## A target band gap among crystals of space group C2

We want a crystal with a band gap of 0.91 eV, to within 0.20 eV, from a list of 12 crystals of space group C2. The calculations, with HSE06@PBE in GPAW, go one candidate at a time. The atomic positions and cell shapes come from an earlier relaxation with PBEsol, a different method from the one used for the values themselves.

The following table shows the mean atomic mass of each candidate, a property available before the search begins.

```
candidate,mean atomic mass (u)
GeO2,35
SiGe2Sn3N8,46
In2Au2S3O3,77
Mg2ZnCdW4O16,51
Mg2Si2As3P,45
Al3InAs2P2,51
Al3BiO6,39
Ge2SnO6,40
TeSe,103
Te8S,117
LuYSi2O7,39
SiGe4Sn,73
```

Among crystals of space group C2, a higher mean atomic mass has mostly gone together with a smaller band gap in earlier results, and the search makes use of this.

For TeSe, tried first, the band gap is 0.46 eV.

Too low, so we move to a lower mean atomic mass. The choice is In2Au2S3O3, whose mean atomic mass is 77 u, and its result is 0.97 eV.

This result is within the tolerance, and so this crystal is the answer to the search.